Matching a set value of mean nearest-neighbour distance in a screen of crystals that contain iron

The search concerned 10 crystals that contain iron. A mean nearest-neighbour distance of 2.41 Å, with a tolerance of 0.03 Å, was to be found, and the candidates were calculated one at a time at the LDA level with GPAW. The table below gives the previously known mean atomic mass of each candidate.

| candidate | mean atomic mass (u) |
|---|---|
| BaSrFeH6 (F-43m) | 31.9 |
| Ba2FeCoO6 (Fm-3m) | 48.5 |
| FeSb (NiAs type) | 88.8 |
| Fe2CO (R-3m) | 34.9 |
| Fe3Ge (Cu3Au type) | 60.0 |
| FePd3Pt4 (P-4m2) | 144.4 |
| FePt (CsCl type) | 125.5 |
| FeCu (P4/mmm) | 59.7 |
| Ca2FeI6 (Fm-3m) | 99.7 |
| Zr2Fe3Ge (P6_3/mmc) | 70.4 |

Earlier results for crystals that contain iron show that those with a higher mean atomic mass mostly have a larger mean nearest-neighbour distance. This is used to guide the choice of candidates.

The calculations began with BaSrFeH6, whose mean nearest-neighbour distance came out as 1.84 Å.

A result below the target was obtained, so FeSb was selected, having a higher mean atomic mass of 88.8 u. The calculation gave 2.51 Å.

Drawing a straight line through the previous two results pointed to a mean atomic mass of about 80.3 u. Among those left, Zr2Fe3Ge (70.4 u) was closest. Its result was 2.54 Å.

The result for Zr2Fe3Ge moved away from the target, contrary to the rule of thumb. The mean atomic mass is therefore not the only factor, and the search was continued. Since the last result was too high, a candidate with a lower mean atomic mass was taken. For FeCu (59.7 u), 2.42 Å was obtained.

This crystal meets the tolerance and is recorded as the result of the search, which required four runs.